On locating a prescribed volume per atom among crystals that contain lead

A volume per atom of 15.21 Å³, within 0.80 Å³, is to be found among 14 crystals that contain lead. Calculations with PBEsol in VASP 6.6.1 are carried out for one candidate at a time.

The table below lists the known mean atomic mass of each candidate.

```
candidate,structure,mean atomic mass (u)
PbSbNO2,P4/mmm,75
MgPbSeS,P3m1,86
MgSn2PbTe4,P2/m,122
Sn2Pb2SeS3,I4/mmm,103
GePbC2,P3m1,76
NdAuPb,P-3m1,183
Sn2PbC3,P3m1,80
Sr2ZrTi2SnPb2O12,I4mm,54
PbTiO3,Imma,61
KPbAs,P6_3/mmc,107
BaZr2PbO6,P4mm,62
Ti2SiPbO6,P4mm,43
GePb,zinc blende,140
ScTaPb2O6,Pmm2,74
```

In earlier results for crystals that contain lead, the volume per atom mostly rises with the mean atomic mass, a higher mean atomic mass going with a larger volume per atom. This trend guides the selection.

1. A value of 16.68 Å³ results for Sn2PbC3, the first candidate.
2. This result is too high, so a crystal with a lower mean atomic mass is taken next: PbSbNO2, with a mean atomic mass of 75 u. It gives 13.34 Å³.
3. The value is too low. The next candidate is therefore GePbC2, whose mean atomic mass is higher, at 76 u, and for which 15.10 Å³ is obtained.

With this, the crystal that was sought has been found.